We sought, among 13 crystals of space group I-42m, one with a formation energy of -0.48 eV/atom, within 0.10 eV/atom. The formation energy was calculated for one candidate at a time, using LDA in CP2K 2026.2.

Below, the candidates are listed together with their volume per atom, taken from earlier calculations.

\begin{tabular}{lr}
\hline
candidate & volume per atom (Å³) \\
\hline
AlIn3Se4 & 24.9 \\
AlGaBi2Sb4 & 34.3 \\
Si5GeC2 & 14.4 \\
AlGa2InAs4 & 23.5 \\
MgAg2SiSe4 & 24.1 \\
Al4AsP3 & 20.6 \\
Ti2InAgO6 & 10.7 \\
Cu2HgGeTe4 & 27.6 \\
CsAg2SbTe4 & 35.2 \\
Rb2GaInSe4 & 27.4 \\
K2GaInSe4 & 25.4 \\
TiAl2PbO6 & 9.7 \\
NaAg2SbTe4 & 33.6 \\
\hline
\end{tabular}

Earlier results for crystals of space group I-42m show that those with a larger volume per atom mostly have a higher formation energy, and this trend guided the choice of candidates.

1. With TiAl2PbO6 as the first candidate, the formation energy is -2.68 eV/atom.
2. The result falls short of the target. Moving to a larger volume per atom, we calculated Cu2HgGeTe4 (27.6 Å³) and obtained -0.08 eV/atom.
3. Following the linear estimate of about 24.8 Å³ for the volume per atom, the next candidate was AlIn3Se4 (24.9 Å³), which yields -0.54 eV/atom.

Accordingly, this is the crystal being sought, found after three runs.